**MoSnSeS3 (P3m1): volume per atom against pressure**

Target: volume per atom of MoSnSeS3 (P3m1) at 20.56 Å³ ± 0.10 Å³. Variable: pressure. Method r2SCAN+rVV10, program unnamed. Runs are available only at 0, 1.5, 3 and 6 GPa.

Initial setting 0 GPa, result 21.36 Å³.

The result is too high, and pressure lowers the volume per atom. That points to 3 GPa, which was run next and gives 19.95 Å³.

A line through the last two results gives about 1.7 GPa. Nearest setting is 1.5 GPa, result 20.54 Å³.

This is within the tolerance around the target of 20.56 Å³, so the search ends here after three runs.